Screening crystals that contain silver for a target volume per atom

Calculations with rev-vdW-DF2 in VASP are made one candidate at a time to find which of 11 crystals that contain silver has a volume per atom of 14.5 Å³, within 0.6 Å³.

The table below gives the known mean atomic mass of each candidate.

```
candidate	structure	mean atomic mass (u)
Li7AgO4	Cm	18.4
MgAg	CsCl type	66.1
CuAgB2C2	P-3m1	36.2
GaAgTeSe	Cm	96.0
AlAgSb2Se5	P3m1	85.9
Ag2TeO3	Pma2	65.2
Cu2AgRh	Heusler	84.5
CoAgTe4	P2/m	112.9
InAgB2C2	P-3m1	44.7
GaInAgPt	F-43m	121.9
AlAgSb2S5	P3m1	59.9
```

Earlier results for crystals that contain silver show that a higher mean atomic mass mostly comes with a larger volume per atom. This trend guides the choice of candidates. The first candidate is InAgB2C2, with a calculated volume per atom of 11.2 Å³. The result is too low. The next candidate, Ag2TeO3, has a higher mean atomic mass (65.2 u) and gives 14.9 Å³. This matches the target within the tolerance, so this crystal is the one sought.